Selecting one of the aluminium vacancies in crystals that contain antimony by its defect formation energy

I want to find which of the 10 aluminium vacancies in crystals that contain antimony reaches a defect formation energy of 2.814 eV, within 0.070 eV. To answer this I calculate one candidate at a time with PET-MAD-S 1.6 in UPET. The candidates and their maximum shifts of a host atom, taken from earlier calculations, are listed below.

```
candidate      crystal structure                                                                   defect  max. shift of a host atom (Å)
Al5GaSb3P3                    Cm                               Al vacancy (site 3 of 5), cell of 23 atoms                          0.516
AlGa2Sb3                      Pm                               Al vacancy (site 2 of 2), cell of 23 atoms                          0.289
Al3In3Sb2AsP3               Pmm2                      Al vacancy (next to 3 P and 1 Sb), cell of 47 atoms                          2.237
Al2GaSb3                    P3m1                               Al vacancy (site 2 of 2), cell of 23 atoms                          0.256
AlInSbN                     P3m1                                             Al vacancy, cell of 35 atoms                          0.447
AlGaSbP                      R3m  Al vacancy, −2.25% biaxial strain in the (0001) plane, cell of 27 atoms                          0.440
Ti5AlSb2                  I4/mcm                                             Al vacancy, cell of 31 atoms                          0.050
Al4SbPN2                      Pm                               Al vacancy (site 1 of 4), cell of 31 atoms                          0.339
AlInSbAs                     R3m                                             Al vacancy, cell of 27 atoms                          0.532
Al5Ga3Sb8                     Cm                               Al vacancy (site 3 of 4), cell of 31 atoms                          0.295
```

Earlier results for aluminium vacancies in crystals that contain antimony show that those with a larger maximum shift of a host atom mostly have a lower defect formation energy. This relation guides the choice among the candidates.

1. The first calculation, for the Al vacancy in Al5Ga3Sb8, gives a defect formation energy of 2.642 eV.
2. Since the result is below the target, I picked a crystal with a smaller maximum shift of a host atom: the Al vacancy in Al2GaSb3, at 0.256 Å. It gives 2.722 eV.
3. That is too low, so the next candidate should have a smaller maximum shift of a host atom. I chose the Al vacancy in Ti5AlSb2, whose maximum shift of a host atom is 0.050 Å. It gives 3.108 eV.

I am closing this search without a match after three runs. To reach 2.814 eV, the results and the search rule put the required maximum shift of a host atom between 0.050 Å and 0.256 Å, and I have no untried candidate in that interval. The nearest result came from the Al vacancy in Al2GaSb3, with 2.722 eV.